## A search over the pressure for the density of B2PN (P3m1)

At which pressure does the density of B2PN (P3m1) come to 2.882 g/cm³, within 0.010 g/cm³? This is determined here with GFN1-xTB calculations carried out in tblite. The calculations are possible at the settings 0, 2, 4 and 6 GPa and at no others.

At 4 GPa, the first run gives a value of 2.948 g/cm³. So far the value is too high. Since pressure raises the density, the next setting should lie on the side that corrects this, and 2 GPa was chosen. It gave 2.876 g/cm³. The value now agrees with the target of 2.882 g/cm³ within the tolerance, and the search is complete after two runs. Between the runs, an interpolation places the exact value of 2.882 g/cm³ at about 2.17 GPa.